A search among chlorine-doped crystals for a specified substitution energy

This brief records a search among 11 chlorine-doped crystals for a substitution energy of 5.75 eV (tolerance 0.20 eV). Each candidate is calculated in turn with the unnamed code at the r2SCAN level. For each candidate, the change in volume per atom has already been calculated. These values are as follows.

| candidate | crystal structure | defect | change in volume (%) |
|---|---|---|---|
| Zn5Cd2Se2S5 | R3m | Cl-doped, cell of 42 atoms | 1.24 |
| PdTe2 | CdI2 type | Cl-doped, cell of 54 atoms | -0.12 |
| Mg2Pb4Se3S3 | Cm | Cl-doped, cell of 24 atoms | 0.72 |
| Zr2W2C3 | R3m | Cl-doped, cell of 28 atoms | 3.85 |
| Zn3Cd3TeSe5 | P3m1 | Cl-doped, cell of 36 atoms | 2.15 |
| Mg2GaCuSe4 | I-42m | Cl-doped, cell of 40 atoms | 0.95 |
| Zn3CdTe2SeS | Cm | Cl-doped, cell of 32 atoms | 2.38 |
| GeO2 | P4_2/mnm | Cl-doped, cell of 24 atoms | 8.87 |
| La2O3 | P-3m1 | Cl-doped, cell of 30 atoms | 3.70 |
| GeSnSeS3 | C2/m | Cl-doped, cell of 24 atoms | 0.92 |
| TaNbO5 | Pm | Cl-doped, cell of 28 atoms | 0.93 |

Earlier results for chlorine-doped crystals show that those with a larger change in volume per atom mostly also have a higher substitution energy. This relation guides the choice of the next candidate.

Cl-doped Mg2Pb4Se3S3 is calculated first. Its substitution energy is 0.08 eV. The last value being too low, Cl-doped GeO2 follows, with a larger change in volume per atom of 8.87 %. It returns 5.77 eV. Since the value is sufficiently close to the target of 5.75 eV, this is the crystal that was being looked for. The search required two runs.